### Workflow record: band gap of Si (diamond) controlled by thickness of a hydrogen-capped film with (001) faces

The question was which thickness of a hydrogen-capped film with (001) faces gave Si (diamond) a band gap of 1.977 eV, within 0.060 eV. It was answered with calculations using PBE in GPAW 26.7.0. Runs were possible only at the following settings: 5.5, 9.6, 13.7 and 17.8 Å.

At 17.8 Å, the first run gave 0.919 eV. The first run sat at one end of the range of settings and fell short of the target. With settings left on one side only, 13.7 Å was chosen next. It gave 1.038 eV. The previous step moved in the right direction without reaching the target, so the search continued at 9.6 Å, which gave 1.324 eV. Since the last step had not gone far enough, the next run went on to 5.5 Å. It gave 2.019 eV. The tolerance was met at this point, and the search ended.